Dependence of the volume per atom of AlCo (CsCl type) on pressure

The question addressed is at which pressure the volume per atom of AlCo (CsCl type) comes to 11.314 Å³, within 0.030 Å³. It is answered with PBE calculations in GPAW 26.7.0. Only the settings 0, 3, 6 and 9 GPa are available for runs.

The initial calculation is performed at 0 GPa and yields 11.666 Å³. The value obtained so far is too high. Since pressure lowers the volume per atom, 3 GPa was run next, and 11.481 Å³ was obtained. A straight-line estimate through the last two points gives about 5.7 GPa. The nearest available setting is 6 GPa, and it yields 11.309 Å³. This lies within the tolerance of the target, and the search is stopped here.